The question is which biaxial strain in its plane brings the minimum direct gap of Si3C5 (single layer) to 1.028 eV, within 0.020 eV. Calculations with PBE in VASP 6.6.1 answer it. Runs are possible only at -1.6, -0.8, 0, +0.8 and +1.6 %.

The first run, at 0 %, gives 1.146 eV. That is too high. The direction is not yet clear, so a second run follows at -1.6 %. It gives 0.894 eV. A straight line through the last two runs reaches the target near -0.75 %. The nearest available setting is -0.8 %. It gives 1.034 eV. This meets the target of 1.028 eV within the tolerance. The search stops after three runs.